Among 10 films with (100) faces that contain silver, I want the one whose surface energy comes to 1.03 J/m² within 0.01 J/m². The surface energy is calculated with EAM in LAMMPS, candidate by candidate.

I collect the mean nearest-neighbour distance of each candidate from earlier calculations in the table below.

| candidate | crystal structure | film | mean nearest-neighbour distance (Å) |
|---|---|---|---|
| AgPd3(100) | I4/mmm | 7.8 Å | 2.727 |
| Ag(100) | C2/m | 7.3 Å | 2.817 |
| AlAg3(100) | I4/mmm | 4.0 Å | 2.791 |
| AlAg(100) | P2/m | 13.5 Å | 2.808 |
| Al5Ag(100) | C2/m | 7.0 Å | 2.814 |
| Al2CuAg(100) | Imm2 | 4.4 Å | 2.656 |
| Al3Ag(100) | C2/m | 14.3 Å | 2.820 |
| NiCu2Ag(100) | I-4m2 | 3.7 Å | 2.538 |
| AgAu3(100) | I4/mmm | 4.1 Å | 2.738 |
| AgAu5(100) | C2/m | 21.5 Å | 2.833 |

Among films with (100) faces that contain silver, a larger mean nearest-neighbour distance has mostly gone with a lower surface energy in earlier results, so I let the mean nearest-neighbour distance guide my choice.

First candidate: AgAu5(100). Its surface energy comes out as 1.00 J/m².

Since the value is too low, I pick Al5Ag(100), whose mean nearest-neighbour distance is smaller at 2.814 Å. Result: 0.98 J/m².

For Al5Ag(100) the value went the wrong way despite its mean nearest-neighbour distance, so the rule of thumb does not hold every time. The search continues. Since the value is too low, I pick AlAg3(100), whose mean nearest-neighbour distance is smaller at 2.791 Å. Result: 1.03 J/m².

This crystal meets the target of 1.03 J/m², and the search is over.